Which of 11 crystals of space group Amm2 that contain arsenic has a maximum zone-centre phonon frequency without LO shift of 348.3 cm⁻¹, within 8.0 cm⁻¹? We calculate the maximum zone-centre phonon frequency without LO shift with PET-MAD-S 1.6 in UPET 0.3.1, one candidate at a time.

The following table collects the bulk modulus of the candidates, as earlier calculations give it.

| candidate | bulk modulus (GPa) |
|---|---|
| Al2Ga2SbAs3 | 63.09 |
| In3BiAs3P | 51.65 |
| MgRu6As2P2 | 200.02 |
| Al4As3P | 70.31 |
| SrCa3Zn2As4 | 37.92 |
| Na4Au2SbAs | 25.97 |
| TaWMoAs3 | 178.96 |
| Al4SbAs3 | 61.92 |
| GaIn3Sb3As | 46.82 |
| Y2GaIn2As | 47.48 |
| In3TlAs3P | 55.84 |

Earlier results for crystals of space group Amm2 that contain arsenic show that those with a higher bulk modulus mostly have a higher maximum zone-centre phonon frequency without LO shift, and this guides the choice of the next candidate.

For Y2GaIn2As, the first candidate, the calculated maximum zone-centre phonon frequency without LO shift is 173.5 cm⁻¹. Too low, so we pick a crystal with a higher bulk modulus, namely TaWMoAs3 at 178.96 GPa. It yields 275.0 cm⁻¹. A higher bulk modulus should raise the value, so we try MgRu6As2P2 (200.02 GPa) and find 394.3 cm⁻¹. The search ends here without a match. The results so far, together with the rule that guides the search, place the wanted crystal at a bulk modulus between 178.96 GPa and 200.02 GPa, but none of the untried candidates falls in that range. The closest result is that of MgRu6As2P2, at 394.3 cm⁻¹.